For NaS (P6_3/mmc), the strain along [0001] under uniaxial stress is sought that brings the volume per atom to 21.69 Å³, within 0.02 Å³, using PBE+D4 calculations in CP2K. No setting other than -1, -0.5, 0, +0.5 and +1 % can be run.

The search starts at 0 %, which gives 21.85 Å³. The value so far is too high. Since stretching a crystal usually gives it more volume, the next run uses -0.5 %, which gives 21.77 Å³. Drawing a straight line through the last two points puts the target near -1.00 %. At -1 %, the nearest available setting, the value is 21.69 Å³. This matches the target within the tolerance. The search ends here, after three runs.